Step by step: reaching a chosen Fermi velocity in Al (fcc) by changing the shear strain between [001] and [110]

Using AM05 in Elk, we calculate the Fermi velocity of Al (fcc) at several settings of the shear strain between [001] and [110], looking for the one that gives 14.650 ×10⁵ m/s within 0.007 ×10⁵ m/s. Before these calculations, the crystal structures had been relaxed with a different method, r2SCAN. Runs are available at 0, +1.12, +2.25 and +3.38 % and at no other settings.

We start at 0 % and get 14.796 ×10⁵ m/s.

The value from the first run, made at the end of the range, is too high. The remaining settings all lie on one side, so +1.12 % comes next. It yields 14.755 ×10⁵ m/s.

Drawing a straight line through the last two results, we expect the target near +4.0 %. We run at +3.38 %, the closest setting we can use, and get 14.649 ×10⁵ m/s.

That result is close enough to 14.650 ×10⁵ m/s, and we can stop.